This report tracks a search among 11 crystals that contain arsenic for an effective electron mass of 0.311 mₑ within 0.020 mₑ, using PBEsol in VASP, one candidate per run. For each candidate, the minimum direct gap from earlier calculations is listed below.

```
candidate     structure  minimum direct gap (eV)
AlB2As3            Imm2                      0.6
TiRhAs     half-Heusler                      1.8
AlIn2As3             Cm                      0.3
TaNbAs2O8            Pm                      1.9
Al3SbAs2           Imm2                      1.0
Ga3B3AsN5            Cm                      0.6
YAsO4          I4_1/amd                      3.8
AlIn4AsP4           R3m                      0.5
Cd2As3I            C2/c                      1.1
Ga2AsP            P-4m2                      1.0
ZnSiAsP      I2_12_12_1                      1.1
```

In earlier results for crystals that contain arsenic, the effective electron mass is mostly larger where the minimum direct gap is larger. This is used to pick candidates.

YAsO4 comes first and gives 0.465 mₑ.

The result is above the target, so the next candidate has a smaller minimum direct gap. TaNbAs2O8, at 1.9 eV, gives 1.477 mₑ.

Contrary to the rule of thumb, TaNbAs2O8 moved the result away from the target. Minimum direct gap alone does not decide it, and we go on. Since the value is too high, we pick AlIn2As3, whose minimum direct gap is smaller at 0.3 eV. The result is 0.029 mₑ.

Too low. We move to a larger minimum direct gap and take Al3SbAs2 (1.0 eV), which gives 0.323 mₑ.

The target of 0.311 mₑ is met, and the search ends with this crystal.